# Pd3PtSi4 (Pm): setting the volume per atom by changing the biaxial strain in the (010) plane

At which biaxial strain in the (010) plane does the volume per atom of Pd3PtSi4 (Pm) reach 15.09 Å³, within 0.01 Å³? Calculations with r2SCAN in VASP answer this. Only the values 0, +1.2, +2.4 and +3.6 % can be sampled in the calculations.

A first run at +1.2 % yields 15.01 Å³.
The value so far is too low. We know that stretching a crystal usually gives it more volume. The next run therefore used +2.4 %. It gave 15.09 Å³.
This value is close enough to the target. The search is complete after two runs.